### Finding a crystal with a target mean nearest-neighbour distance among crystals that contain barium

I ask which of 13 crystals that contain barium has a mean nearest-neighbour distance of 1.99 Å, within 0.03 Å, and calculate the mean nearest-neighbour distance one candidate at a time with MACE-MPA-0+D3(BJ) in MACE 0.3.16. The mean atomic mass is already known for every candidate and is listed below.

| candidate | structure | mean atomic mass (u) |
|---|---|---|
| BaSc2TiO6 | Imm2 | 37 |
| BaTi2PbO6 | Fm-3m | 54 |
| BaCaCu4O4 | I-4m2 | 50 |
| Ba2SnPbO6 | Fm-3m | 70 |
| BaClF | P4/nmm | 64 |
| Ba2InSbO6 | P4/mmm | 61 |
| BaSrTi2O6 | Imm2 | 42 |
| BaCaHf2O6 | I-42m | 63 |
| Ba2ZrTiO6 | P4mm | 51 |
| Ba2Sr2ZrHf3O12 | P4mm | 63 |
| Ba3Zr2TiO9 | P-3m1 | 52 |
| BaCaSn2O6 | I-42m | 51 |
| BaI2 | Pnma | 130 |

Since earlier results for crystals that contain barium mostly pair a higher mean atomic mass with a larger mean nearest-neighbour distance, I use the mean atomic mass to pick which candidate to try.

I start with Ba2ZrTiO6, whose mean nearest-neighbour distance comes out as 2.15 Å. Since the value is too high, the next candidate should have a lower mean atomic mass. I take BaSrTi2O6 (42 u), which yields 2.07 Å. With the result above the target, I move to BaSc2TiO6, whose mean atomic mass of 37 u is lower. The calculation gives 2.00 Å. This crystal matches the target of 1.99 Å within the tolerance, so it is the one I was looking for. The search took three runs.